Which of the crystals that contain manganese has the wanted density?

Which crystal has a density of 6.004 g/cm³, within 0.200 g/cm³? There are 15 crystals that contain manganese to choose from. We calculate the density for one at a time, with PBE in VASP. For every candidate we already know the mean atomic mass. The table gives it.

```
candidate             mean atomic mass (u)
Mn2Te3S (Cmmm)                       87.46
MnSn2 (I4/mmm)                       97.45
Mn2Al2Cu (P4mm)                      45.48
Mn2Ni (antifluorite)                 56.19
Mn2Te3S (P4mm)                       87.46
MnSb (NiAs type)                     88.35
NaLaMnMoO6 (P-1)                     40.88
Mg3Mn (Cu3Au type)                   31.96
MnSn3 (Fm-3m)                       102.77
MnB6 (C2/m)                          17.11
Mn2B2S (P4/mmm)                      32.71
MnSnS4 (F-43m)                       50.31
Mn3P2 (Pm-3m)                        45.35
MnCl3 (Fm-3m)                        40.32
TaMnN2 (P6mm)                        65.98
```

Among crystals that contain manganese, a higher mean atomic mass mostly goes with a higher density. This is known from earlier results, and it guides our choice. The search begins with Mn2Al2Cu, which gives 4.856 g/cm³. Too low. We move to a higher mean atomic mass and choose TaMnN2 (65.98 u). This gives 7.236 g/cm³. By a linear estimate, the target needs a mean atomic mass of about 55.37 u. The nearest crystal left is Mn2Ni, with 56.19 u. Its value is 6.094 g/cm³. So this is the crystal we wanted. The search took three runs.